We screen 12 crystals that contain antimony for a minimum direct gap of 0.81 eV, within 0.10 eV, calculating one candidate after another with PBEsol in the unnamed plane-wave code.

Earlier calculations provide the formation energies below for the candidates.

| candidate | structure | formation energy (eV/atom) |
|---|---|---|
| Hf2AlPt2Sb | I-42d | −0.989 |
| Al4SbP3 | Cm | −0.418 |
| SbPO4 | P2_1/m | −1.911 |
| InSb2BrO4 | P4/mmm | −1.376 |
| AlGa3Sb2As2 | Cm | −0.202 |
| AlGa7Sb8 | P-4m2 | −0.120 |
| Al3Sb2As | Imm2 | −0.210 |
| AlGaSbAs | R3m | −0.229 |
| Al2In3Sb5 | I-4m2 | −0.076 |
| ScAl2SbO6 | R3 | −2.675 |
| Sr6Li2SbAsO12 | R-3 | −2.454 |
| Al7Sb6As | R3m | −0.150 |

Earlier results for crystals that contain antimony show that those with a higher formation energy mostly have a smaller minimum direct gap, which guides the choice. The first candidate is AlGa3Sb2As2, with a minimum direct gap of 0.16 eV. Too low, so we move to a lower formation energy: Al4SbP3, with −0.418 eV/atom, gives 0.66 eV. This is too low, so a crystal with a lower formation energy is next: Hf2AlPt2Sb, at −0.989 eV/atom. It gives 1.02 eV. Of the values computed in three runs, the one for Al4SbP3 (0.66 eV) came closest. By those results and the search rule, the wanted crystal should have a formation energy between −0.989 eV/atom and −0.418 eV/atom. No untried candidate falls there, so the search ends without a result.